## Adjusting the share of Ga replaced by Mg until AlGa2Sb3 (C222_1) has the required lattice parameter c

I looked for the share of Ga replaced by Mg at which the lattice parameter c of AlGa2Sb3 (C222_1) hits 6.1604 Å (tolerance 0.0009 Å), using r2SCAN in the unnamed code. Runs are only available at 0, 6.25, 12.5 and 25 %.

The first run, at 0 %, gives 6.1491 Å. Since the starting run used an extreme setting and fell short, everything left lies on one side of it. 6.25 % is next and gives 6.1580 Å. Right direction, but not far enough, so next is 25 %: 6.1636 Å. A straight line through the last two runs reaches the target at about 14.3 %. The nearest available setting is 12.5 %, which gives 6.1626 Å. 6.25 % and 12.5 % sit next to each other and their results straddle 6.1604 Å, but both fall outside the tolerance. The nearer one is 12.5 %, at 6.1626 Å. A linear estimate between them gives roughly 9.5 %.